**Finding the strain along [0001] under uniaxial stress at which MgZn3O4 (P3m1) attains a chosen volume per atom**

Using PBEsol in VASP, I searched for the strain along [0001] under uniaxial stress at which the calculated volume per atom of MgZn3O4 (P3m1) equals 11.823 Å³ to within 0.008 Å³. Calculations can be carried out only at the following settings: -2, -1, 0, +1 and +2 %.

I began at -2 % and obtained 11.778 Å³. It is known that stretching a crystal usually gives it more volume. As my value so far was too low, I moved to -1 %, where the calculation gave 11.818 Å³. The result agrees with the target within the tolerance, and the search was complete after two runs.